The task is to find the biaxial strain in the (0001) plane that brings the band gap of BN (P-6m2) to 4.85 eV, within 0.01 eV. Each run is a calculation with r2SCAN+rVV10 in VASP 6.6.1. The calculations are limited to the settings -1, 0, +1 and +2 %.

The first run is at 0 %. It gives 4.89 eV.
The result is above the target. To learn which way the value moves, we run at +1 %. This gives 4.83 eV.
Look at the neighbouring settings 0 % and +1 %. Their results bracket 4.85 eV. Both miss the tolerance. The best available choice is +1 %, at 4.83 eV. Interpolating linearly gives an estimate of about +0.7 %.